# Strain along [001] under uniaxial stress needed for a given mean nearest-neighbour distance in SrTi2PbO6 (Imm2)

We search for the strain along [001] under uniaxial stress that brings the mean nearest-neighbour distance of SrTi2PbO6 (Imm2) to 2.0096 Å. The tolerance is 0.0009 Å. All runs use MACE-MPA-0 in MACE 0.3.16. Runs are possible only at -1.5, 0, +1.5 and +3 %.

The search begins with a run at 0 %, which gives 2.0227 Å. The value is too high. With one point the direction is unclear. At +1.5 %, the second run gives 2.0164 Å. The last two runs, joined by a straight line, hit the target near +3.1 %. The closest available setting is +3 %, which gives 2.0102 Å. This falls within the tolerance of the target value, 2.0096 Å. The search ends after three runs.